For Ga5SbP4 (Imm2), the share of Ga replaced by Al is sought at which the density comes to 4.22 g/cm³ (within 0.06 g/cm³). Calculations with GFN1-xTB in tblite were used for this. Runs can only be performed at the following settings: 0, 20, 60, 80 and 100 %.

The first run, at 80 %, gives 3.17 g/cm³. Too low a value is obtained. To find the direction, a further run was made at 60 %, with a result of 3.44 g/cm³. The linear estimate based on the last two points is about 2 %. Since 0 % is the nearest setting that can be used, it was run next and yields 4.18 g/cm³. That lies within the tolerance, and no further runs were needed.